A wanted minimum direct gap among crystals of four elements

Among 13 crystals of four elements, which one comes to a minimum direct gap of 2.50 eV, within 0.10 eV? To find out, OFR2 calculations are run in VASP, one crystal at a time. Here are the formation energies of all candidates, taken from earlier calculations.

```
candidate    structure  formation energy (eV/atom)
Ba2TaAlO6        Fm-3m                      -3.153
AlGaAu2S4          I-4                      -0.534
Al3BP2N2         P-4m2                      -0.837
Ti4PdPt3Ge4      P-43m                      -0.862
Ba2ScTaO6        Fm-3m                      -3.345
LaLuAl2O6       P4/mmm                      -3.313
Sr2NbAlO6        Fm-3m                      -3.135
InCd2AgSe4       I-42m                      -0.561
Zr4PdPt3Ge4      P-43m                      -1.010
Hf4PdPt3Ge4      P-43m                      -0.964
Ba2TaBiO6         C2/m                      -2.655
KMg4As2P        P4/mmm                      -0.693
RbMg4As2P       P4/mmm                      -0.710
```

Among crystals of four elements, a higher formation energy has mostly gone with a smaller minimum direct gap in earlier results. The search uses this to pick candidates.

Candidate 1 is RbMg4As2P. The calculation gives 1.46 eV. The value falls short, so the next choice is Zr4PdPt3Ge4, with a lower formation energy of -1.010 eV/atom. It comes out at 1.04 eV. Against expectation, the result for Zr4PdPt3Ge4 is further off. So more than the formation energy matters, and we keep searching. Since the value lies below the target, we take Ba2TaBiO6, whose formation energy is lower at -2.655 eV/atom. Its result is 2.50 eV. That matches the target 2.50 eV within the tolerance, and the search ends after three runs.